Controlling the volume per atom of Sc6CoTe2 (P-62m) with the strain along [0001] under uniaxial stress

The question is at which strain along [0001] under uniaxial stress the volume per atom of Sc6CoTe2 (P-62m) reaches 20.72 Å³, within 0.01 Å³. I answered it with PBEsol calculations in VASP. Only -1.5, -1, -0.5 and 0 % are available as settings for the runs.

The first run, at 0 %, gives 20.82 Å³. So far the value is too high. The next setting follows from the fact that stretching a crystal usually gives it more volume, which points to -0.5 %. Its result is 20.77 Å³. From the last two runs, a linear estimate lands at about -1.00 %. At -1 %, the closest setting available, the result is 20.72 Å³. That meets the target within the tolerance, and the search ends there.